Finding the biaxial strain in the (100) plane at which NiPdSiGe (Pm) reaches a target strain normal to the plane

The biaxial strain in the (100) plane is sought at which the strain normal to the plane of NiPdSiGe (Pm) reaches -1.90 %, within 0.20 %. This is answered by calculations with PBEsol in VASP 6.6.1. The runs are limited to -2, -1, +1 and +2 %.

A first run at -1 % gives 1.02 %. +2 % is chosen next. The reason is that the current value is too high and a crystal that is stretched in a plane usually gets thinner across it. The run at +2 % gives -1.80 %. The result is close enough to -1.90 %, and the search is complete.